Locating the target bulk modulus in a screen of crystals of space group Pm

The task is to find, among 10 crystals of space group Pm, one with a bulk modulus of 37 GPa within 1 GPa. The bulk modulus is calculated with rVV10 in the unnamed code, candidate by candidate. For each candidate, the formation energy from earlier calculations is listed below.

| candidate | formation energy (eV/atom) |
|---|---|
| Ga2TeSe | -0.43 |
| BiSbAs2O8 | -1.37 |
| ThSe2S | -1.45 |
| Pb4TeSeS2 | -0.55 |
| GeSnSeS | -0.43 |
| TaNbMo2S8 | -1.06 |
| Cu2C2SN2O | -0.10 |
| Th2Se3S3 | -1.50 |
| AsP3Te6 | 0.13 |
| As3PS6 | -0.20 |

Earlier results show that for crystals of space group Pm the formation energy and the bulk modulus mostly move in opposite directions: a higher formation energy, a lower bulk modulus. The choice follows this rule.

The first calculation, for GeSnSeS, gives 30 GPa.

Since the value is too low, we pick TaNbMo2S8, whose formation energy is lower at -1.06 eV/atom. The result is 55 GPa.

A linear estimate from the last two results places the target near a formation energy of -0.61 eV/atom. The closest remaining candidate is Pb4TeSeS2, at -0.55 eV/atom, which gives 37 GPa.

This crystal fits the target within tolerance, so the search stops here.